Of 11 crystals that contain calcium, the one whose volume per atom equals 13.956 Å³ to within 0.500 Å³ is to be identified. Calculations are done singly, with SevenNet-l3i5 using SevenNet 0.13.0.

As a guide, the mean atomic mass of each candidate is tabulated below.

| candidate | mean atomic mass (u) |
|---|---|
| CaGePb (half-Heusler) | 106.64 |
| CaLi4N2 (I4_1/amd) | 13.69 |
| CaSi2O5 (C2/c) | 22.03 |
| CaZnF4 (Cmmm) | 30.24 |
| CaCuSe2 (P4/mmm) | 65.39 |
| Ca2In2O5 (Pmm2) | 43.31 |
| CaFeH3 (cubic perovskite) | 19.79 |
| Sr2CaF6 (Immm) | 36.59 |
| Ca4TaPS8 (C2/m) | 44.91 |
| Ca2SiCO6 (R32) | 21.62 |
| CaRh2O4 (spinel) | 44.27 |

The choice is guided by a trend seen in earlier results for crystals that contain calcium: where the mean atomic mass is higher, the volume per atom is mostly larger as well.

1. The search began with CaCuSe2. Its volume per atom came out as 23.152 Å³.
2. The value lies above the target. The next calculation was for CaSi2O5, which has a lower mean atomic mass (22.03 u), and the result was 10.367 Å³.
3. The straight line through the two latest results met the target at a mean atomic mass of about 34.20 u, and Sr2CaF6, at 36.59 u, was the nearest candidate left. It gave 15.812 Å³.
4. A linear estimate from the last two results placed the target at a mean atomic mass of about 31.63 u. The nearest candidate left was CaZnF4 (30.24 u), which gave 14.205 Å³.

This identifies the crystal in question, and no further candidates were examined.